### Setting the density of K2Zn3TeN2 (P6/mmm) by variation of pressure

The question addressed was at what pressure the density of K2Zn3TeN2 (P6/mmm) would be 3.867 g/cm³, with a tolerance of 0.008 g/cm³. It was answered by a series of LDA calculations in VASP 6.6.1. The calculations were restricted to 0, 0.5, 1 and 1.5 GPa, and no other settings were available.

At 0 GPa, the initial calculation yielded 3.712 g/cm³.

The current value was too low, and because pressure raises the density, the search turned to the side this implied. At 0.5 GPa the result was 3.764 g/cm³.

The last two results, joined by a straight line, pointed to roughly 1.49 GPa. Since 1.5 GPa was the nearest available setting, the run was made there, giving 3.863 g/cm³.

As this was within the tolerance, the search stopped at that point.